Sought here is a crystal among 10 crystals that contain zirconium with an elastic constant C33 of 176 GPa, within 20 GPa. Values come from PET-OMat-S in UPET 0.3.1, one candidate at a time. Listed below is the formation energy for each candidate, taken from earlier calculations.

```
candidate  structure  formation energy (eV/atom)
ZrB2          P6/mmm                       −0.99
ZrWN            P3m1                       −0.67
ZrTaC2         P-3m1                       −0.79
Zr2InSe3       P-3m1                       −1.01
ZrV2Co2       I4/mmm                        0.04
ZrMoCN          P3m1                       −0.75
ZrVN2         P4/mmm                       −1.32
ZrAlN2         P-3m1                       −1.19
ZrCo2Si6       P-3m1                       −0.43
ZrInAuPd        P4mm                       −0.52
```

For crystals that contain zirconium, a higher formation energy has mostly gone with a lower elastic constant C33 in earlier results. The choice is guided by that. Starting with ZrVN2 gives 515 GPa. Since the result exceeds the target, ZrInAuPd follows, with a higher formation energy of −0.52 eV/atom, and yields 129 GPa. Drawing a straight line through the last two points suggests a formation energy of roughly −0.62 eV/atom, so ZrWN (−0.67 eV/atom) is next. It gives 394 GPa. Outcome: no crystal found. The results and the guiding rule point to a formation energy between −0.67 eV/atom and −0.52 eV/atom for the wanted crystal, with 176 GPa as the aim, yet no untried candidate lies in that interval. Runs made: three runs. Closest result: 129 GPa, for ZrInAuPd.